Finding a crystal with a given density of states near the Fermi level among films with (010) faces

Among 12 films with (010) faces, which one has a density of states near the Fermi level of 1.027 states/eV per atom, within 0.040 states/eV per atom? To answer this, we calculate the density of states near the Fermi level with LDA in VASP, one candidate after another.

We begin with known results. Earlier calculations provide the mean nearest-neighbour distance of each candidate, as listed below.

```
candidate       crystal structure    film  mean nearest-neighbour distance (Å)
Ti3AlCu2(010)                Pmmn  16.7 Å                                 2.55
W2MoSi5Ge(010)               Fmm2  13.6 Å                                 2.53
TiTaW2(010)                  Cmm2   6.8 Å                                 2.68
Li2CuO2(010)                 Immm   7.2 Å                                 1.87
CuAuSn2(010)                 Pnnm   7.2 Å                                 2.62
Nb2AsP(010)                  Imm2   8.4 Å                                 2.50
ZrTiSi4(010)                 Amm2   3.6 Å                                 2.42
TaMo4(010)                   Fmmm   6.7 Å                                 2.67
Co3NiSi2(010)              P2_1/m   5.5 Å                                 2.28
VWO4(010)                    Cmmm  13.5 Å                                 1.90
WP2(010)                   Cmc2_1  16.6 Å                                 2.27
TiO(010)                     C2/m   8.2 Å                                 1.98
```

We draw on earlier results for films with (010) faces. In these, a larger mean nearest-neighbour distance usually comes with a higher density of states near the Fermi level. The search is guided accordingly. We begin with CuAuSn2(010). The result is 0.523 states/eV per atom. This is too low. The next candidate should have a larger mean nearest-neighbour distance. We take TiTaW2(010), with a mean nearest-neighbour distance of 2.68 Å. It gives 1.227 states/eV per atom. Drawing a straight line through the last two points, we expect the target at a mean nearest-neighbour distance of roughly 2.66 Å. We take TaMo4(010) (2.67 Å), the nearest remaining. The result is 1.022 states/eV per atom. This crystal meets the requirement, and the search ends.